A worked search through point defects in crystals that contain lithium for a given defect formation energy

Among 8 point defects in crystals that contain lithium, the one with a defect formation energy of 8.007 eV is to be found, to within 0.300 eV. The candidates are calculated one at a time in SevenNet with SevenNet-0. The outward shift of the neighbours of each candidate is known from earlier calculations and is listed in the following table.

```
candidate    crystal structure                                                                       defect  mean outward shift of neighbours (Å)
LiCdAg2                Heusler                                          Li-on-Cd antisite, cell of 32 atoms                                 −0.14
Li2ZnPd4Sn                R-3m                                          Pd-on-Zn antisite, cell of 32 atoms                                  0.10
LiTi2BiO6                 Pmm2                          O vacancy (next to 2 Li and 2 Ti), cell of 29 atoms                                  0.26
Na4Li2MnCl8             I4/mmm                                          Li-on-Na antisite, cell of 30 atoms                                 −0.11
Na2LiSbO4                P-6m2  Li-on-Na antisite, −1% biaxial strain in the (0001) plane, cell of 32 atoms                                 −0.17
Li4IN                     R-3m                                                  I vacancy, cell of 23 atoms                                  0.02
KLiTa2O6                    R3                            Li-on-Ta antisite (site 1 of 2), cell of 30 atoms                                  0.21
LiZrNbCu                  Pmm2      Nb-on-Li antisite (next to 2 Cu, 2 Li, 6 Nb and 1 Zr), cell of 32 atoms                                  0.05
```

For point defects in crystals that contain lithium, the outward shift of the neighbours and the defect formation energy have mostly risen together in earlier results: a larger outward shift of the neighbours went with a higher defect formation energy. The next candidate is chosen on this basis. A value of −0.072 eV is obtained for the Li-on-Cd antisite in LiCdAg2, the first candidate. This result is too low, so a crystal with a larger outward shift of the neighbours is chosen next: the Li-on-Ta antisite in KLiTa2O6, whose outward shift of the neighbours is 0.21 Å. It gives 11.419 eV. By a linear estimate through the last two points, an outward shift of the neighbours of about 0.11 Å would be needed. Of the candidates not yet calculated, the Pd-on-Zn antisite in Li2ZnPd4Sn comes nearest, at 0.10 Å, and its result is 1.246 eV. Here a search is seen to end without a result. The guiding rule and the values obtained so far suggest that the wanted outward shift of the neighbours lies between 0.10 Å and 0.21 Å. However, no remaining candidate has an outward shift of the neighbours in this window, so no further run is made. The closest value, 11.419 eV, belongs to the Li-on-Ta antisite in KLiTa2O6.